I looked for the share of Li replaced by Cu at which the maximum gap near the Fermi level of LiNbO3 (R3c) comes to 1.32 eV, within 0.09 eV, using PBEsol in the unnamed code. Runs are possible only at 0, 7.14, 12.5 and 25 %.

At 12.5 %, the first run gives 1.51 eV.

The value is too high. With only one run the direction is unknown, so I tried 0 %, which gives 3.50 eV.

The last step increased the distance to the target. At 25 %, on the other side, the result is 1.28 eV.

This meets the target of 1.32 eV within the tolerance, and the search stops after three runs.

Interpolated between the runs, the value 1.32 eV falls at about 22.83 %.